Adjusting biaxial strain in the (001) plane to reach a set density in Al2SbAs (P-4m2)

The question was which biaxial strain in the (001) plane gave Al2SbAs (P-4m2) a density of 3.727 g/cm³, within 0.006 g/cm³. It was answered with calculations using revPBE in SIESTA 5.4.2. The workflow allowed runs at 0, +1, +2 and +3 % and at no other settings.

A first calculation was made at 0 %. The result was 3.808 g/cm³. At this point the result was too high. It is known that stretching a crystal usually lowers its density. The search therefore moved to +1 %, which gave 3.767 g/cm³. Following a straight line through the last two points, the target was expected at about +2.0 %. The next run, at +2 %, gave 3.728 g/cm³. This value was accepted as within the tolerance, which ended the search.